The question here is at which thickness of a film with (11-20) faces the maximum atomic spin moment of CoRh (R-3m) reaches 1.992 μB, within 0.002 μB. Calculations with PBEsol in GPAW are used to answer it. Calculations are available only at the following settings: 3.9, 5.2, 6.5 and 7.8 Å.

The first run, at 7.8 Å, gives 1.911 μB.

The opening run was placed at the edge of the range of settings. Its result fell short of the target, which leaves only the settings on one side to explore. Moving to 5.2 Å gives 1.993 μB.

This is close enough to 1.992 μB to end the search, which took two runs in total.